The question was which of 17 crystals of three elements had a maximum zone-centre phonon frequency without LO shift of 269.23 cm⁻¹, within 20.00 cm⁻¹. The maximum zone-centre phonon frequency without LO shift was calculated for one candidate at a time with PET-OMAD-S in UPET. Below, the already known mean atomic mass is listed for every candidate.

| candidate | mean atomic mass (u) |
|---|---|
| LuTlTe2 (R-3m) | 158.64 |
| CaAl2Ga2 (P-3m1) | 46.70 |
| ScNi2Sn (Heusler) | 70.26 |
| ZrVRe (Imma) | 109.46 |
| TaW2Mo (Cmm2) | 161.15 |
| ZrTaC2 (R-3m) | 74.05 |
| GaAg6Sb (Pmm2) | 104.84 |
| Cd6Te5Se (P2/m) | 115.95 |
| Li3VTe4 (P-43m) | 72.77 |
| Si2Ge3Sn (Pmn2_1) | 65.46 |
| Ga3Cu3Sn2 (P4mm) | 79.65 |
| ZnAl2Pt (P-3m1) | 78.61 |
| Li2AlRh (F-43m) | 35.94 |
| AlInP2 (P3m1) | 50.94 |
| CaPdTe (I4_1md) | 91.37 |
| TiPdSi (Pnma) | 60.79 |
| Ga3AlN4 (P3m1) | 36.52 |

Earlier results for crystals of three elements showed that those with a higher mean atomic mass mostly had a lower maximum zone-centre phonon frequency without LO shift, and this guided the choice of candidates.

The calculation for TiPdSi, the starting candidate, gave 404.91 cm⁻¹.

Since the value exceeded the target, the next candidate was CaPdTe, with a higher mean atomic mass of 91.37 u. Its result was 221.15 cm⁻¹.

Taking a linear estimate through the two latest results, the target corresponded to a mean atomic mass of about 83.37 u. Ga3Cu3Sn2 came nearest with 79.65 u and gave 156.05 cm⁻¹.

For Ga3Cu3Sn2, the result departed from the target in spite of its mean atomic mass, so the rule of thumb did not fully hold. A candidate with a lower mean atomic mass was needed because the result was too low. Si2Ge3Sn, with 65.46 u, gave 384.77 cm⁻¹.

From the last two results, a straight line gave a mean atomic mass of about 72.63 u for the target. Li3VTe4, at 72.77 u, was the nearest remaining crystal and gave 370.64 cm⁻¹.

To bring the value down, ZnAl2Pt was calculated next, its mean atomic mass being 78.61 u and thus higher. The result was 269.00 cm⁻¹.

The crystal therefore met the requirement, and the search stopped here.